For LiCu3 (I4/mmm) I look for the biaxial strain in the (110) plane that brings the volume per atom to 12.046 Å³, give or take 0.010 Å³, using PBE in GPAW. I can only run the calculations at -1.5, -1, -0.5 and 0 %.

I start at 0 %, which gives 12.228 Å³.

The value so far is too high. Since stretching a crystal usually gives it more volume, I moved to -0.5 %, which gives 12.153 Å³.

A straight line through the last two runs reaches the target at about -1.21 %. The nearest available setting is -1 %, which gives 12.084 Å³.

Drawing a straight line through the last two results, I expect the target near -1.28 %. I run the closest setting, -1.5 %, and get 12.022 Å³.

Between -1.5 % and -1 % there is no further setting to try. Their results bracket 12.046 Å³, but neither falls within the tolerance. I note -1.5 % as the closest, with 12.022 Å³, and a linear estimate of about -1.31 % for where 12.046 Å³ would be reached.